**Progress on adjusting biaxial strain in the (0001) plane to bring the minimum direct gap of WMoSeS3 (P3m1) to a target value**

For WMoSeS3 (P3m1), the task is to tune the biaxial strain in the (0001) plane until the minimum direct gap is 1.150 eV, within 0.010 eV. Each setting is calculated with PBE+D3(BJ) in GPAW. The available settings are -1.5, -1, -0.5 and 0 %, and any answer must come from this list.

The first run, at 0 %, gives 1.110 eV. The first run already used the setting at the end of the range, and its value came out too low. Only settings on one side remain, so the next run used -1 %, which gave 1.238 eV. From a linear estimate through the last two points, the target lies near -0.31 %. We ran the closest available setting, -0.5 %, and obtained 1.173 eV. We stopped here with no setting inside the tolerance. The results for -0.5 % and 0 %, two neighbouring settings, lie on either side of 1.150 eV. The closest is -0.5 % with 1.173 eV, and a straight line between the two points reaches the target near -0.32 %.